Here, 11 point defects in crystals that contain oxygen are candidates. One of them should have a change in volume per atom of 19.571 %, within 0.200 %. The candidates are calculated one by one with r2SCAN+rVV10, using the unnamed plane-wave code. Values of distance to the site's neighbours from earlier calculations are available for all candidates. They are shown here.

```
candidate	crystal structure	defect	mean distance to neighbours (Å)
LiNbO3	R3c	Pt-doped, cell of 70 atoms	2.329
Ni2SiO4	spinel	As-doped, cell of 56 atoms	1.830
AlGaIn2O6	R3	Sn-doped, cell of 40 atoms	2.066
Al2GaInO6	R3	Sn-doped, cell of 40 atoms	2.075
LaVO4	P2_1/c	W-doped, cell of 24 atoms	1.804
Bi2SeO2	I4/mmm	Co-doped, cell of 25 atoms	1.838
BiFeO3	R3c	As-doped, cell of 40 atoms	2.160
NiO	rock salt	3.7% Au	2.291
Ta2O5	Pmmn	25% Al	1.902
CoPtO2	R-3m	25% Ag	2.092
TaWO4	Cmmm	12.5% Br	2.657
```

Earlier results are available for point defects in crystals that contain oxygen. They show that those with a larger distance to the site's neighbours mostly have a larger change in volume per atom, and the candidates are chosen accordingly. A first calculation is made for Sn-doped Al2GaInO6. It gives 3.846 %. Too low a value is found. Next comes TaWO4 with 12.5% Br, whose distance to the site's neighbours is larger, at 2.657 Å. The result is 19.559 %. The crystal sought has therefore been found.